For MgSiO3 (R-3), which pressure brings the lattice parameter a to 4.731 Å? We accept a result within 0.004 Å. Calculations are done with PET-OMAD-S, using UPET 0.3.1. Only 0, 3, 6, 9 and 12 GPa can be used as settings.

The first run is at 0 GPa. It gives 4.748 Å.
The current result is too high. We know that pressure usually shortens the lattice parameters. So we move to 3 GPa. The result there is 4.728 Å.
Close enough. The search stops after two runs.
Interpolated between runs: 4.731 Å at about 2.55 GPa.